Pressure required for a target Poisson's ratio in HfO2 (P4_2/nmc)

The task is to find the pressure at which the Poisson's ratio of HfO2 (P4_2/nmc) reaches 0.326, within 0.001. This is determined by calculations with PBEsol in VASP. Calculations are available only at the following settings: 0, 2.5, 5 and 7.5 GPa.

The first run, at 0 GPa, gives 0.333.

Because the first run was made at an end setting and gave a value above the target, the search can continue on one side only. The next run uses 2.5 GPa and gives 0.326.

This meets the target of 0.326 within the tolerance, and the search stops here.